### Finding a crystal with a chosen volume per atom among crystals of space group Pm

The task is to find, among 11 crystals of space group Pm, a crystal with a volume per atom of 28.7 Å³, to within 0.7 Å³. Each candidate is calculated separately with PBE in GPAW. The mean atomic mass of every candidate is known beforehand and is shown below.

| candidate | mean atomic mass (u) |
|---|---|
| TiTaV2O8 | 38 |
| ScBiSb2Te4Se2 | 117 |
| CoNi2PtSi4 | 60 |
| Ti2WMoSi4 | 61 |
| Ga3SbAs2 | 80 |
| Mg6Zn3CdO10 | 31 |
| AlBP2 | 25 |
| Mg3In3Si2 | 59 |
| AlIn3As2P2 | 73 |
| Zr2TiPdSi4 | 56 |
| Ni4SiGe3 | 60 |

A trend from earlier results guides the choice. Among crystals of space group Pm, those whose mean atomic mass is higher mostly have a volume per atom that is larger.

The search opens with Zr2TiPdSi4, whose volume per atom turns out to be 16.7 Å³. The result falls short of the target. So we look for a higher mean atomic mass and take ScBiSb2Te4Se2, with 117 u. Its result is 33.1 Å³. We are above the target, so the next crystal should have a lower mean atomic mass. Ga3SbAs2 fits, with 80 u, and gives 25.9 Å³. Let us take stock. The results so far, combined with the rule that guided our choices, say that the crystal we seek should have a mean atomic mass between 80 u and 117 u. Checking the list of untried candidates, we find none in this range. The search therefore ends without a find. For comparison, the closest value seen across three runs was 25.9 Å³, for Ga3SbAs2.